Reaching a set minimum optical phonon frequency in ZnO (wurtzite) by adjusting the strain along [11-20] under uniaxial stress

At which strain along [11-20] under uniaxial stress does the minimum optical phonon frequency of ZnO (wurtzite) come to 126 cm⁻¹, within 1 cm⁻¹? Calculations with Tersoff in LAMMPS 22 Jul 2025 answer this. At present, the runs are limited to -0.5, 0, +0.5 and +1 %.

The search opens with a run at 0 %, which gives 116 cm⁻¹. One run cannot show the direction, and this one came out too low. The next run, at +1 %, gives 129 cm⁻¹. The target lies between the results at 0 % and +1 %, so the next run is at +0.5 %, between the two. It gives 122 cm⁻¹. Between +0.5 % and +1 %, two neighbouring settings, the results bracket 126 cm⁻¹, but neither is within the tolerance. +1 % is the nearer of the pair and gives 129 cm⁻¹. Drawing a straight line between the two results suggests that the target would be reached at about +0.79 %.